# Target mean nearest-neighbour distance of HfO2 (P4_2/nmc) and the corresponding shear strain between [001] and [100]

For HfO2 (P4_2/nmc), the shear strain between [001] and [100] that brings the mean nearest-neighbour distance to 2.0748 Å within 0.0006 Å was sought through calculations with PW91 in GPAW 26.7.0. Calculations can be performed only at the following settings: 0, +1.5, +3 and +4.5 %.

At 0 %, the first calculation yielded 2.0785 Å.
Since the first run, at the outermost setting, gave too high a value, only one direction was left open. Accordingly, +1.5 % was examined next, and 2.0761 Å was obtained.
A linear estimate from the last two runs places the target near +2.3 %. The run was made at +3 %, the closest setting available, and gave 2.0733 Å.
No setting was found to meet the target. Results for +1.5 % and +3 %, which are adjacent among the available settings, enclose 2.0748 Å, yet both lie outside the tolerance. Linear interpolation places the target near +2.2 %. The closest result, 2.0761 Å, was obtained for +1.5 %.